Among 15 single layers that contain chlorine, one with an ionisation energy of 6.9 eV, within 0.1 eV, is wanted. Calculations with r2SCAN in VASP treat one candidate at a time.

Earlier calculations give the band gap of every candidate. These values are collected in the following table.

```
candidate     band gap (eV)
Cd3SiPb2Cl18            1.8
GaTeCl                  2.7
Cd2I3Cl                 2.7
NbS2Cl2                 2.0
CoCl2                   1.5
CoBrCl                  1.4
CuBrCl                  0.6
Zn3SiPb2Cl18            1.8
CaMg2Cl6                6.2
Zn3Si2PbCl18            1.8
BiClO                   3.2
Hg3SiPb2Cl18            1.7
YCl3                    5.6
CaCl2                   6.4
TiCrCl6                 0.6
```

In earlier results for single layers that contain chlorine, the band gap and the ionisation energy mostly rise together, so a larger band gap points to a higher ionisation energy. This rule informs the choice. For CaCl2, the first candidate, the calculation yields 8.6 eV. Since the value is too high, the next candidate should have a smaller band gap. For BiClO (3.2 eV), the result is 7.7 eV. The next candidate, Hg3SiPb2Cl18, has a smaller band gap of 1.7 eV, since the last result was too high. It gives 7.8 eV. For Hg3SiPb2Cl18, the value moved the wrong way. So the band gap does not decide the matter alone. The search proceeds. Since the value is too high, the next candidate should have a smaller band gap. For CuBrCl (0.6 eV), the result is 6.7 eV. The value lies below the target. A larger band gap is called for, and CoBrCl, at 1.4 eV, gives 6.7 eV. This is too low, so a crystal with a larger band gap comes next. It is CoCl2, with a band gap of 1.5 eV, and it gives 6.9 eV. This value is close enough to the target of 6.9 eV. The search among the crystals ends here.